# Finding the pressure at which NdFeNi4 (P-6m2) reaches a target net spin moment per atom

We wanted to find the pressure at which the net spin moment per atom of NdFeNi4 (P-6m2) came to 0.58 μB, within 0.03 μB, and answered this with PBEsol calculations in VASP 6.6.1. Calculations were limited to the settings 0, 4, 8 and 12 GPa.

The first run, at 0 GPa, gave 1.10 μB. With the first run at the end of the available range and its result too high, every remaining candidate lay on one side. We took 8 GPa next and obtained 1.04 μB.

Moving the right way but not far enough, we took a further step to 12 GPa. It gave 0.57 μB. With the result inside the tolerance around the target of 0.58 μB, the search finished after three runs. By interpolation, the setting for exactly 0.58 μB was about 11.91 GPa.